This page records a search for the biaxial strain in the (001) plane that gives RbBr (CsCl type) a minimum direct gap of 5.115 eV, within 0.030 eV. All runs were made with r2SCAN in Quantum ESPRESSO 7.5. The crystal structures had been relaxed with LDA before these calculations. Runs can be performed at the following settings only: -2, -1, 0, +1 and +2 %.

A starting run at -2 % yields 5.344 eV. Too high a value was returned by the first run, made at an extreme setting. This left settings on a single side, of which -1 % was taken next. It gave 5.333 eV. The last step went the right way but not far enough, so +1 % is tried next. It gives 5.175 eV. About +1.8 % is obtained as a linear estimate from the last two runs. +2 % is the nearest setting available, and 5.043 eV is found there. No available setting gives a result within the tolerance. The target of 5.115 eV lies between the results for the neighbouring settings +1 % and +2 %, but neither result is close enough. The closest is +1 %, with 5.175 eV. A straight line between the two results reaches 5.115 eV at about +1.5 %.